To find which of 11 films that contain titanium has an ionisation energy of 6.278 eV within 0.090 eV, calculations with r2SCAN in VASP were carried out candidate by candidate. The following table gives the mean nearest-neighbour distance of the candidates, taken from earlier calculations.

| candidate | crystal structure | film | mean nearest-neighbour distance (Å) |
|---|---|---|---|
| HfTiO4(001) | C2/m | 19.4 Å | 1.900 |
| TiRhAs(110) | half-Heusler | 10.3 Å | 2.470 |
| TiTaAl2C4(010) | C2/m | 6.2 Å | 2.053 |
| TiSnS4(110) | Imma | 7.5 Å | 2.389 |
| TiRuTe(110) | half-Heusler | 4.3 Å | 2.381 |
| TiSiC2(11-20) | P3m1 | 9.7 Å | 1.880 |
| Sr2ZrTiO6(100) | I4/m | 8.4 Å | 2.050 |
| TiCoBi(110) | half-Heusler | 4.2 Å | 2.292 |
| Ti2N2O(010) | Cc | 7.7 Å | 1.878 |
| ZrTiO4(001) | C2/m | 21.7 Å | 1.936 |
| SrCaTi2O6(100) | I-42m | 8.1 Å | 1.990 |

For films that contain titanium, earlier results indicate that the ionisation energy is mostly lower where the mean nearest-neighbour distance is larger. This was taken into account when the candidates were chosen.

The first candidate is SrCaTi2O6(100), whose ionisation energy was calculated as 6.405 eV. As the value exceeded the target, Sr2ZrTiO6(100), whose mean nearest-neighbour distance is larger at 2.050 Å, was calculated next and gave 6.262 eV. With this, the sought crystal was found after two runs in total.